# Targeting a given maximum zone-centre phonon frequency without LO shift within crystals that contain oxygen

Among 8 crystals that contain oxygen, a crystal with a maximum zone-centre phonon frequency without LO shift of 456 cm⁻¹, within 20 cm⁻¹, was sought. The maximum zone-centre phonon frequency without LO shift was calculated for one candidate at a time with PET-OMat-S+D3(BJ) in UPET. The table below lists the mean nearest-neighbour distance of each candidate as known from earlier calculations.

```json
[
  {"candidate": "RbK3Cr2O8", "structure": "P-3m1", "mean nearest-neighbour distance (Å)": 1.948},
  {"candidate": "NaLaMgMoO6", "structure": "F-43m", "mean nearest-neighbour distance (Å)": 2.086},
  {"candidate": "TaNb2BiO10", "structure": "P-4", "mean nearest-neighbour distance (Å)": 1.901},
  {"candidate": "Sc2Si2O7", "structure": "C2/m", "mean nearest-neighbour distance (Å)": 1.717},
  {"candidate": "BaTiO3", "structure": "R3m", "mean nearest-neighbour distance (Å)": 2.065},
  {"candidate": "InAgO2", "structure": "R-3m", "mean nearest-neighbour distance (Å)": 2.112},
  {"candidate": "GaCuW2O8", "structure": "P2", "mean nearest-neighbour distance (Å)": 1.918},
  {"candidate": "Y2SO2", "structure": "P-3m1", "mean nearest-neighbour distance (Å)": 2.375}
]
```

Earlier results for crystals that contain oxygen show that those with a larger mean nearest-neighbour distance mostly have a lower maximum zone-centre phonon frequency without LO shift. This trend guided the choice of candidates.

Starting with InAgO2, the maximum zone-centre phonon frequency without LO shift comes out as 583 cm⁻¹. The value lies above the target. Y2SO2, whose mean nearest-neighbour distance is larger at 2.375 Å, was calculated next and gives 458 cm⁻¹. This crystal is the one sought, and the search ends after two runs.